### Crystals that contain oxygen: screening by bulk modulus

The question here is which of the 12 crystals that contain oxygen comes to a bulk modulus of 155 GPa, to within 5 GPa. Calculations are done one candidate at a time, with MACE-MPA-0 in MACE. The table below lists the formation energy of each candidate, taken from earlier calculations.

| candidate | formation energy (eV/atom) |
|---|---|
| ZrTiNb2O8 (I4/mmm) | -2.81 |
| LuScTaNbO8 (P2) | -3.33 |
| ScAu2BiO4 (P-3m1) | -1.53 |
| YGaO3 (R32) | -2.72 |
| Ce2HfO6 (Immm) | -3.60 |
| GdYH2O4 (Pm) | -2.78 |
| NaBiO3 (R3c) | -1.25 |
| Na2Al3AgO6 (C2/c) | -2.40 |
| YTaO4 (C2/m) | -3.37 |
| Sr2NbPbO6 (P4/mmm) | -2.37 |
| Zn2BeHg2O5 (C2/m) | -1.06 |
| Ca4BiSbO (I4mm) | -1.61 |

The choice was guided by earlier results for crystals that contain oxygen: where the formation energy is higher, the bulk modulus is mostly lower.

First candidate: NaBiO3, 86 GPa.

With the result too low, the next choice is Sr2NbPbO6, which has a lower formation energy (-2.37 eV/atom). The calculation gives 114 GPa.

As the result falls short of the target, the next candidate has a lower formation energy. ZrTiNb2O8 (-2.81 eV/atom) yields 254 GPa.

Draw a straight line through the last two results. It reaches the target near a formation energy of -2.50 eV/atom. The closest remaining candidate is Na2Al3AgO6 (-2.40 eV/atom), and it gives 144 GPa.

Taking the last two results as points on a straight line places the target at a formation energy near -2.44 eV/atom. With -2.72 eV/atom, YGaO3 is the nearest remaining candidate. It gives 158 GPa.

This crystal meets the target within the tolerance, and the search finished after five runs.